Picking a crystal by its bulk modulus from crystals of three elements

Which of 12 crystals of three elements has a bulk modulus of 210.79 GPa, within 9.00 GPa? I calculate the bulk modulus with PET-OMAD-S+D3(BJ) in UPET, one candidate at a time. Earlier calculations give the mean nearest-neighbour distance for each candidate, as listed here.

```
candidate        mean nearest-neighbour distance (Å)
CaMg2Cl6 (C2/m)                                 2.50
Si3Ge3N8 (R-3m)                                 1.87
WMo3O8 (P-6m2)                                  2.02
Zr3Si3N8 (P-6)                                  1.82
GaAlSb2 (I-42d)                                 2.62
Ru4Si3Ge (R3)                                   2.39
ScSbSe3 (R3m)                                   2.68
ZrSi5C6 (P31m)                                  1.89
Si7PbC8 (Pm)                                    1.89
B4AsN3 (P-43m)                                  1.68
Cd4Se3S (P-43m)                                 2.55
ZnHgSe2 (P3m1)                                  2.49
```

Among crystals of three elements, earlier results show that a larger mean nearest-neighbour distance mostly comes with a lower bulk modulus. So I use the mean nearest-neighbour distance to decide which candidate to try. Starting with Si3Ge3N8, I find 270.12 GPa. Since the value is too high, I move to WMo3O8, whose mean nearest-neighbour distance is larger at 2.02 Å. The result is 100.14 GPa. I need a higher value, so I go to a crystal with a smaller mean nearest-neighbour distance. For ZrSi5C6, with 1.89 Å, I get 204.65 GPa. That fits 210.79 GPa within the tolerance, and the search ends after three runs.